Finding the biaxial strain in the (010) plane that gives Zn4TeSeS2 (Pmm2) a target minimum direct gap

At what biaxial strain in the (010) plane does the minimum direct gap of Zn4TeSeS2 (Pmm2) come to 1.134 eV, within 0.006 eV? To find out, we ran PBEsol calculations in GPAW 26.7.0 at several settings. Because runs can only be done at -3, -2, -1 and 0 %, the question has to be settled at one of these settings.

At 0 %, the first calculation yields 1.156 eV.

Since the extreme setting we began with gave a value that was too high, the search could only proceed in one direction. Running −1 % next gave 1.136 eV.

The result is within the tolerance, which completes the search after two runs.